At which biaxial strain in the (0001) plane does the volume per atom of AlBN2 (R3m) reach 8.577 Å³, within 0.030 Å³? PBEsol calculations in VASP answer this. Calculations are available only at the following settings: -1.5, 0, +1.5 and +3 %.

Starting at 0 %, the value comes out as 8.159 Å³.

Because stretching a crystal usually gives it more volume and the value so far is too low, +1.5 % is the setting to try next. It gives 8.371 Å³.

The last two runs, joined by a straight line, meet the target at about +3.0 %. The run at +3 %, the nearest available, gives 8.585 Å³.

With this value inside the tolerance, the search is complete after three runs.